We search 10 crystals of space group F-43m that contain platinum for a lattice parameter a of 6.3041 Å, with a tolerance of 0.0200 Å. Candidates are calculated one by one using PET-OMAD-S in UPET.

Below, the candidates are listed with their known mean atomic mass.

| candidate | mean atomic mass (u) |
|---|---|
| Li2PtSb | 82.7 |
| LiZnPtSn | 96.5 |
| Li2AlPt | 59.0 |
| ZnPt2Sn | 143.6 |
| NaInPtPb | 135.0 |
| LiCdPtSn | 108.3 |
| Li2GaPt | 69.7 |
| LiMgPtSn | 86.3 |
| Li2InPt | 80.9 |
| LiGaCdPt | 96.0 |

Among crystals of space group F-43m that contain platinum, a higher mean atomic mass has mostly gone with a larger lattice parameter a in earlier results. The search uses this to choose candidates.

For ZnPt2Sn, the first candidate, the calculation gives 6.3710 Å. The value is too high. NaInPtPb, with a lower mean atomic mass of 135.0 u, comes next and gives 6.8951 Å. Against expectation, NaInPtPb moved the result away from the target. The mean atomic mass alone does not decide, and the search continues. We need a lower value and therefore a lower mean atomic mass. The next candidate, Li2GaPt (69.7 u), yields 5.9877 Å. The last two results, joined by a straight line, point to a mean atomic mass near 92.5 u. Running LiGaCdPt, whose mean atomic mass of 96.0 u is the nearest among those left, gives 6.2744 Å. A straight line through the last two results puts the target at a mean atomic mass of about 98.7 u. Of those left, LiZnPtSn comes nearest (96.5 u), and it gives 6.2875 Å. This crystal meets the target of 6.3041 Å, and the search stops here.